Screening of crystals of two elements by density

Target for this search: a density of 10.938 g/cm³, within 0.500 g/cm³, among 16 crystals of two elements. The candidates are calculated one by one with r2SCAN in the unnamed code. As a guide, the mean atomic mass of each candidate is tabulated below.

```
candidate,structure,mean atomic mass (u)
CaF2,P6_3/mmc,26.02
CoAg,R-3m,83.40
SnO2,P4_2/nmc,50.24
FeMo,CsCl type,75.90
TaPt,P4/mmm,188.01
TiAl2,Cmcm,33.94
MoO3,Pnma,35.99
VN,rock salt,32.47
Mo2Si,P-62m,73.33
Ta3Ru,Fm-3m,160.98
ZnS,P6_3mc,48.72
BaS,rock salt,84.70
InN,rock salt,64.41
Cu2O,Fd-3m,47.70
Si3Sn,R3m,50.74
RuMo,P-3m1,98.51
```

In earlier work on crystals of two elements, crystals with a higher mean atomic mass have mostly shown a higher density. The next candidate is chosen with this in mind.

First, Si3Sn was calculated, giving 3.581 g/cm³. Too low. Following the rule of thumb, RuMo was chosen next for its higher mean atomic mass of 98.51 u, and it gave 11.134 g/cm³. This identifies the crystal in question, and no further candidates were examined.